Screening films that contain cadmium for a target electron affinity

The target is an electron affinity of 4.299 eV within 0.040 eV. Candidates are 13 films that contain cadmium, calculated successively with HSEsol in VASP. All crystal structures had been relaxed with r2SCAN prior to these calculations.

Previously calculated band gaps of the candidates are given below.

| candidate | crystal structure | film | band gap (eV) |
|---|---|---|---|
| Cd5Te4S(11-20) | R3m | 9.0 Å | 2.105 |
| Cd2HgTeS2(11-20) | P3m1 | 4.3 Å | 2.570 |
| InCdSbS(11-20) | R3m | 11.0 Å | 1.406 |
| MgCdS2(11-20) | R3m | 6.1 Å | 3.379 |
| HgCdTe2(11-20) | P3m1 | 9.2 Å | 1.766 |
| MgCdSe2(11-20) | R-3m | 7.9 Å | 1.355 |
| CdO(11-20) | wurtzite | 3.6 Å | 2.376 |
| Cd2Hg3Te3Se2(010) | Cm | 9.2 Å | 1.528 |
| CdSiBi2(110) | I-42d | 6.9 Å | 0.271 |
| Cd5TeSe2S2(100) | I-4m2 | 4.3 Å | 2.356 |
| MgZn2CdO4(010) | Amm2 | 8.0 Å | 0.646 |
| MgZn3CdSe5(100) | Imm2 | 4.1 Å | 3.133 |
| Cd2Pb3Se5(010) | C2/m | 12.0 Å | 1.637 |

For films that contain cadmium, earlier results link a larger band gap mostly to a smaller electron affinity. This guides the selection.

For Cd2Hg3Te3Se2(010), the first candidate, the electron affinity is 4.242 eV. Too low. A smaller band gap is needed, so InCdSbS(11-20) (band gap 1.406 eV) is calculated, giving 3.903 eV. InCdSbS(11-20) departs from the expected trend, moving away from the target. Factors beyond the band gap matter, and the search continues. Since the value lies below the target, we turn to MgZn2CdO4(010), whose band gap is smaller at 0.646 eV. It gives 4.978 eV. From a straight line through the last two points, the target lies at a band gap near 1.126 eV. We calculate MgCdSe2(11-20) (1.355 eV) and obtain 4.301 eV. This crystal is the one sought, and the search ends.